For HfTeSe (P3m1), the aim is a Fermi velocity of 4.68 ×10⁵ m/s, within 0.05 ×10⁵ m/s. The strain along [1-100] under uniaxial stress is varied, and each setting is calculated with PBE+D3(BJ) in GPAW. Runs can be carried out at -3, -1.5, 0, +1.5 and +3 %, and at no other setting.

The first setting tried is +3 %. It gives 3.76 ×10⁵ m/s. The first run used an extreme setting, and its value was too low. Only settings on one side therefore remain. The next run uses 0 %. It gives 4.16 ×10⁵ m/s. A linear estimate from the last two results points to about −3.9 %. The closest setting that can be used is −3 %. It yields 4.69 ×10⁵ m/s. The target of 4.68 ×10⁵ m/s is thus met within the tolerance. The search ends after three runs.